Among 12 crystals of four elements, one with a Young's modulus of 138 GPa to within 7 GPa is sought. Each candidate in turn is calculated with SevenNet-l3i5+D3(BJ) in SevenNet 0.13.0.

The table below lists the formation energy of each candidate, taken from calculations made earlier.

```json
[
  {"candidate": "Sc2TaNbO8 (Cm)", "formation energy (eV/atom)": -3.1050},
  {"candidate": "AlGaIn2O6 (Cm)", "formation energy (eV/atom)": -1.9693},
  {"candidate": "Bi2TeSeS (R3m)", "formation energy (eV/atom)": -0.3948},
  {"candidate": "La2YScO6 (R3)", "formation energy (eV/atom)": -3.5616},
  {"candidate": "RbHf2AlO6 (P4/mmm)", "formation energy (eV/atom)": -2.9580},
  {"candidate": "Na2Sr2CS (P-6)", "formation energy (eV/atom)": -0.3898},
  {"candidate": "In8Te3Se3S2 (Pm)", "formation energy (eV/atom)": -0.4242},
  {"candidate": "Sb6Te6Se2S (Cm)", "formation energy (eV/atom)": -0.1804},
  {"candidate": "BaZrSi2O7 (Imma)", "formation energy (eV/atom)": -2.7371},
  {"candidate": "Zn7HgSe2S6 (Cm)", "formation energy (eV/atom)": -0.7217},
  {"candidate": "Ba2SrNb2O8 (R-3m)", "formation energy (eV/atom)": -2.8621},
  {"candidate": "Ba2ZrPbO6 (I4/m)", "formation energy (eV/atom)": -2.5734}
]
```

The choice of candidates rests on earlier results for crystals of four elements: in these, a higher formation energy usually comes with a lower Young's modulus.

First, In8Te3Se3S2 is calculated. Its Young's modulus comes out as 27 GPa. This is too low, so a crystal with a lower formation energy comes next: Ba2ZrPbO6, with a formation energy of -2.5734 eV/atom. It gives 127 GPa. By a linear estimate, a formation energy of about -2.8098 eV/atom should meet the target. Among the remaining crystals, Ba2SrNb2O8 lies nearest with -2.8621 eV/atom. Its result is 40 GPa. The rule of thumb fails for Ba2SrNb2O8, whose result lies further from the target. Other things besides the formation energy matter, and the search continues. To raise the value, a crystal with a lower formation energy is needed. La2YScO6, with -3.5616 eV/atom, gives 149 GPa. The last two results, joined by a straight line, point to a formation energy of about -3.4910 eV/atom. The next candidate is Sc2TaNbO8, whose formation energy of -3.1050 eV/atom comes closest, and it gives 131 GPa. With this result the search is complete after five runs, and this crystal is the one sought.